# Step by step: choosing the biaxial strain in the (001) plane for a wanted strain normal to the plane in Cu (fcc)

The task was to find the biaxial strain in the (001) plane that brought the strain normal to the plane of Cu (fcc) to 2.21 %, within 0.20 %. Each run was a PBEsol calculation done in the unnamed code. We could only run calculations at -1.6, -0.8, +0.8 and +1.6 %, so we limited the search to these settings.

The first run, at +1.6 %, gave -2.42 %. We were too low at this stage. Since a crystal that is stretched in a plane usually gets thinner across it, we moved to -0.8 %, on the side that should correct this. That run gave 1.15 %.

From the last two points, a straight line gave about -1.51 % for the target. The nearest available setting was -1.6 %. It gave 2.24 %. That result fell within the tolerance of the target, and we ended the search after three runs.

For reference, every run from the steps above is collected here in the order it was carried out.

| strain (%) | normal strain (%) |
|---|---|
| 1.6 | -2.42 |
| -0.8 | 1.15 |
| -1.6 | 2.24 |